## Finding the biaxial strain in the (001) plane at which LiHf2BiO6 (C2/m) reaches the wanted volume per atom

Goal: the biaxial strain in the (001) plane at which the volume per atom of LiHf2BiO6 (C2/m) reaches 15.45 Å³, within 0.02 Å³. Calculations with PBE in SIESTA answer this. Calculations can be run at -1.6, -0.8, 0, +0.8 and +1.6 % and at no other settings.

The first run, at 0 %, gives 15.57 Å³.

So far the result is too high, and stretching a crystal usually gives it more volume. The search therefore moves to -0.8 %, giving 15.45 Å³.

This is close enough to the target, and the search ends after two runs.